Tuning the distance to the site's neighbours of ZrN (rock salt) by share of Zr replaced by V

At which share of Zr replaced by V does ZrN (rock salt) have a distance to the site's neighbours of 2.287 Å, within 0.010 Å? This is determined with MACE-MPA-0 calculations in MACE 0.3.16. Permitted settings for the runs are 0, 3.7, 6.25 and 12.5 %. Intermediate values are not available.

The first run, at 0 %, gives 2.305 Å. The first run already used a setting at the end of the range, and its value came out too high. That leaves only the settings on one side of it, so the next run uses 3.7 %. It gives 2.255 Å. Look at 0 % and 3.7 %. No other setting lies between them. The target of 2.287 Å falls between their results. But both results miss the tolerance. So the search ends with 0 % as the closest, at 2.305 Å. Drawing a straight line between the two results gives about 1.3 %.